Among 13 point defects in crystals that contain hafnium, we look for one whose change in volume per atom is −0.660 %, allowing 0.090 %. Each candidate's change in volume per atom is calculated in turn using PBE+D3(BJ) in the unnamed code. The following table gives the distance to the site's neighbours of every candidate, as found in earlier calculations.

| candidate | crystal structure | defect | mean distance to neighbours (Å) |
|---|---|---|---|
| HfSnSe2S2 | P3m1 | Sb-doped, cell of 24 atoms | 2.90 |
| ZrHf3Se3S5 | Cm | V-doped, cell of 24 atoms | 2.47 |
| ZrHfS4 | P-3m1 | Nb-doped, cell of 54 atoms | 2.48 |
| HfS2 | CdI2 type | In-doped, cell of 27 atoms | 2.63 |
| HfTe2 | CdI2 type | Bi-doped, −2% biaxial strain in the (0001) plane, cell of 27 atoms | 2.99 |
| HfSe2 | CdI2 type | 5.56% P | 2.53 |
| Hf2TiSe6 | P-3m1 | Sc-doped, cell of 36 atoms | 2.66 |
| ZrHf2Te3Se3 | P3m1 | Ti-doped, cell of 36 atoms | 2.70 |
| HfSeS | P-3m1 | I-doped, cell of 48 atoms | 2.92 |
| Hf3TeSe4S | P3m1 | Br-doped, cell of 36 atoms | 2.77 |
| Hf2TeSe2S | P3m1 | 25% Br | 2.76 |
| HfTiSe2S2 | P2/m | 12.5% As | 2.61 |
| HfTaSe3S | Cm | 25% Sb | 2.86 |

To decide which candidate to try, we rely on earlier results for point defects in crystals that contain hafnium, in which those with a larger distance to the site's neighbours mostly also have a larger change in volume per atom. The first candidate is HfSe2 with 5.56% P, whose change in volume per atom comes out at −0.932 %. As this falls short, the next choice is HfTiSe2S2 with 12.5% As, whose distance to the site's neighbours of 2.61 Å is larger, and its result is −1.442 %. The result for HfTiSe2S2 with 12.5% As moved away from the target, against the rule of thumb, so the distance to the site's neighbours is not all that counts. The search continues nonetheless. Since the result is below the target, we turn to a crystal with a larger distance to the site's neighbours, namely Hf2TeSe2S with 25% Br (2.76 Å). It gives −0.648 %. We have therefore found the crystal in question and can stop here.